One of 9 films with (010) faces with an electron affinity of 4.7 eV, within a tolerance of 0.1 eV, is sought. The candidates are calculated in turn with LDA, using VASP. Prior to these calculations, the structures had been relaxed with PBEsol.

The band gap of each candidate is known from earlier calculations and is listed in the table below.

```
candidate,crystal structure,film,band gap (eV)
Al6As5P(010),Cm,18.0 Å,0.88
AgAuSe2(010),–,"8 Å, Ag at the surface",0.18
BiSbTe2Se(010),Cm,8.5 Å,0.39
Al2GaIn2As5(010),Cm,8.3 Å,1.06
SrCaH4(010),Pmc2_1,13.9 Å,2.64
Ge2SiN4(010),P2_1/m,4.5 Å,0.57
Ti2GeSnO8(010),Immm,9.8 Å,0.95
GePbSeS(010),Pmn2_1,11.5 Å,0.61
Sr2Ca2H7Br(010),–,"14 Å, Br at the surface",2.86
```

The selection makes use of the observation, from earlier results for films with (010) faces, that a larger band gap is mostly accompanied by a smaller electron affinity.

The first candidate is BiSbTe2Se(010), for which an electron affinity of 4.5 eV is obtained.

To raise the result, a crystal with a smaller band gap is required, and AgAuSe2(010), with 0.18 eV, is selected. It gives 4.6 eV.

The result lies within the tolerance of the target, so this is the crystal that was looked for, and the search is concluded after two runs.